# Screening crystals of the CsCl type for a wanted maximum zone-centre phonon frequency without LO shift

Which of 12 crystals of the CsCl type has a maximum zone-centre phonon frequency without LO shift of 93.7 cm⁻¹, within 6.0 cm⁻¹? The maximum zone-centre phonon frequency without LO shift is calculated with PBEsol in Quantum ESPRESSO 7.5, one candidate at a time.

Known volumes per atom of the candidates, from earlier calculations:

```json
[
  {"candidate": "VRe", "volume per atom (Å³)": 13.6},
  {"candidate": "ZnRh", "volume per atom (Å³)": 13.1},
  {"candidate": "AuW", "volume per atom (Å³)": 16.3},
  {"candidate": "ZnAu", "volume per atom (Å³)": 15.2},
  {"candidate": "TiRe", "volume per atom (Å³)": 14.6},
  {"candidate": "SrTl", "volume per atom (Å³)": 32.3},
  {"candidate": "NbRu", "volume per atom (Å³)": 15.4},
  {"candidate": "ScCd", "volume per atom (Å³)": 21.2},
  {"candidate": "TaRu", "volume per atom (Å³)": 15.5},
  {"candidate": "YCd", "volume per atom (Å³)": 25.0},
  {"candidate": "LaCd", "volume per atom (Å³)": 28.9},
  {"candidate": "LiPb", "volume per atom (Å³)": 21.6}
]
```

Among crystals of the CsCl type, a larger volume per atom has mostly gone with a lower maximum zone-centre phonon frequency without LO shift in earlier results, and the choice follows this. First: AuW, giving 101.5 cm⁻¹. Too high, hence ScCd, with volume per atom 21.2 Å³, which is larger. It gives 178.4 cm⁻¹. The rule of thumb fails for ScCd: its result is further from the target. Volume per atom does not settle it, so the search continues. To come down, the search turns to a larger volume per atom: LaCd (volume per atom 28.9 Å³) yields 102.8 cm⁻¹. The result is too high. SrTl, with the larger volume per atom of 32.3 Å³, follows and gives 92.8 cm⁻¹. The result meets 93.7 cm⁻¹ within the tolerance, and this crystal is the one looked for.